Which biaxial strain in the (001) plane brings the volume per atom of SiGe3 (C2/m) to a set value?

For SiGe3 (C2/m), find the biaxial strain in the (001) plane that gives a volume per atom of 21.9 Å³, to within 0.1 Å³. You compute each setting with PBEsol in GPAW. Only the settings -3, -2, -1 and 0 % are available for runs.

You start at 0 % and obtain 22.2 Å³. The current value is too high. From physics we know that stretching a crystal usually gives it more volume, so −1 % is the sensible next choice. It yields 21.9 Å³. That meets the target within the tolerance. The search ends here, after two runs.